This search looks through 13 crystals that contain indium for a shear modulus of 27.55 GPa, within 0.90 GPa. I ran WC calculations in SIESTA for one candidate after another. I start from the mean nearest-neighbour distance of the candidates, which earlier calculations have already determined. The values are listed below.

| candidate | mean nearest-neighbour distance (Å) |
|---|---|
| InAgS2 (I-42d) | 2.5010 |
| InAgSeS (R3m) | 2.7230 |
| In3Pb (Cmmm) | 3.2772 |
| In6SbAs2P3 (P31m) | 2.6017 |
| In4Sb3P (P-4m2) | 2.7436 |
| In3SbP2 (I-4m2) | 2.6239 |
| AlIn3P4 (P-43m) | 2.4584 |
| AlIn2SbAs2 (Imm2) | 2.5683 |
| InAu2Sn (P-6m2) | 2.8282 |
| AgInTe2 (I-42d) | 2.7831 |
| YIn2N3 (P-3m1) | 2.3714 |
| AlInAs2 (I-42d) | 2.5127 |
| GaInAg2Te4 (I-4) | 2.7085 |

I guide the choice by a trend seen in earlier results for crystals that contain indium: those with a larger mean nearest-neighbour distance mostly have a lower shear modulus.

I started with AlIn3P4 and obtained 34.55 GPa. Since the value exceeds the target, I took AlInAs2, whose mean nearest-neighbour distance is larger at 2.5127 Å. The result was 32.77 GPa. To bring the value down, I picked AlIn2SbAs2, with a larger mean nearest-neighbour distance (2.5683 Å), and got 27.60 GPa. With this result inside the tolerance, I have found the crystal, after three runs.